Finding the pressure that gives HfSnSe2S2 (P3m1) a chosen band gap

For HfSnSe2S2 (P3m1), the band gap should reach 0.891 eV, within 0.010 eV. The task is to find the pressure at which this happens. Each run is an r2SCAN calculation in GPAW 26.7.0. The atomic positions and cells were relaxed with PBE+D3(BJ) beforehand. Results can be computed for 0, 1, 2 and 4 GPa, but not for any other setting.

I started at 0 GPa. This gives 0.933 eV.

A value above the target at the end of the range leaves only one direction open. The run with 2 GPa comes next and gives 0.843 eV.

I drew a straight line through the last two results. It meets the target at about 0.9 GPa. The nearest setting is 1 GPa, which gives 0.891 eV.

This is within the tolerance. The search is complete.